This section shows how the pressure needed for a lattice parameter a of 8.0441 Å in NaSbF6 (Fm-3m) can be found by calculation. We accept a deviation of 0.0200 Å and use r2SCAN in VASP 6.6.1. It should be kept in mind that runs are possible at 0, 1.5, 3 and 6 GPa and at no other settings.

We begin at 0 GPa and obtain 8.2744 Å. Our result is too high, and we use what is known to decide the next step. As pressure usually shortens the lattice parameters, the appropriate setting is 3 GPa. With it we obtain 8.0575 Å. The value agrees with the target of 8.0441 Å within the tolerance, which concludes the search after two runs.